The aim here is to find the biaxial strain in the (001) plane at which ReMoTe2S2 (Imm2) has a strain normal to the plane of 0.7 %, within 0.2 %. The calculations use r2SCAN in VASP 6.6.1. We only have calculations at -1.6, -0.8, +0.8 and +1.6 %, so those are the settings to choose from.

Starting at +0.8 %, we get −0.9 %. So far the result is too low. We know that a crystal that is stretched in a plane usually gets thinner across it, so the search moves to −0.8 %. That run gives 0.8 %. It is within the tolerance, so the search is done after two runs. An interpolation between the runs puts the exact value of 0.7 % at about −0.706 %.